# Finding a crystal with the required surface energy among films that contain tin

Problem: which of the 11 films that contain tin has a surface energy of 0.820 J/m², to within 0.020 J/m²? The surface energy is calculated with SevenNet-0 in SevenNet, one candidate at a time. The following table lists the mean nearest-neighbour distance for each candidate, taken from earlier calculations.

```
candidate         crystal structure    film  mean nearest-neighbour distance (Å)
NiAuSn8(010)                   C222   5.8 Å                               2.7149
Si3GeSnC3(11-20)                R3m   8.4 Å                               1.9646
SiSnC(11-20)                   P3m1   7.3 Å                               2.0904
Li2Au3Sn(010)                  C2/m   4.2 Å                               2.6948
Hf3SnO8(001)                   Immm   3.4 Å                               2.0506
Si4Ge6SnPb(010)                  Cm   6.1 Å                               2.4530
Si2GeSnC2(11-20)               P3m1   3.5 Å                               1.9597
Li3ZnSn(11-20)                  R3m   6.8 Å                               2.7195
GeSnO4(010)                    Cmmm  13.3 Å                               1.9557
LiMgSn(110)            half-Heusler   6.7 Å                               2.7219
MgNi2Sn(110)                Heusler  12.9 Å                               2.5945
```

For films that contain tin, earlier results show the surface energy is mostly lower where the mean nearest-neighbour distance is larger. That points the way. The first candidate is Li3ZnSn(11-20). Its surface energy comes out at 0.553 J/m². The value is too low. Moving to a smaller mean nearest-neighbour distance, MgNi2Sn(110) (2.5945 Å) gives 0.818 J/m². That matches the target within the tolerance, and the search is complete after two runs.